### A crystal with a target maximum atomic spin moment from a set of films that contain hafnium

One candidate at a time, r2SCAN calculations in the unnamed plane-wave code give the maximum atomic spin moment of 9 films that contain hafnium, until one reaches 3.39 μB within 0.09 μB. Before the calculations, each structure was relaxed with PBEsol. The table lists the density of states near the Fermi level of the candidates, taken from earlier calculations.

```
candidate,crystal structure,film,DOS within 0.2 eV of the Fermi level (states/eV per atom)
Hf2Mn5Pd3Ge5(10-10),–,"10 Å, Hf at the surface",0.5
Hf2V2SeO7(010),–,"13 Å, Se at the surface",0.3
Hf2V2SO7(010),–,"13 Å, S at the surface",0.3
HfVSe4(001),P2_1/c,8.9 Å,0.4
HfMnGe(10-10),P-62m,11.3 Å,0.6
HfVN2(11-20),P-6m2,8.9 Å,0.5
HfFeGe(10-10),P-62m,11.2 Å,0.6
HfVO4(010),–,"13 Å, O at the surface",0.2
Sr2HfRuO6(100),I4/m,11.2 Å,0.2
```

Among films that contain hafnium, a higher density of states near the Fermi level has mostly gone with a larger maximum atomic spin moment in earlier results. The search uses this as a guide.

1. The search begins with HfVO4(010), at 0.90 μB.
2. The result is too low. Next is HfMnGe(10-10), whose density of states near the Fermi level is higher (0.6 states/eV per atom), giving 3.36 μB.

This is within tolerance of the target, 3.39 μB, so this crystal is the one sought. The search took two runs.